## Mean nearest-neighbour distance of Mg3Ag2P2S (P4/mmm) as a function of pressure

Target: a mean nearest-neighbour distance of 2.591 Å for Mg3Ag2P2S (P4/mmm), within 0.006 Å. Setting: pressure. Method: PBEsol in VASP. For this, the options are 0, 4, 8, 12 and 16 GPa, with nothing outside that list.

At 0 GPa, the first result is 2.629 Å. 4 GPa comes next, because the value is too high and pressure usually brings the atoms closer together. This run gives 2.592 Å. This is close enough to 2.591 Å, and the search ends.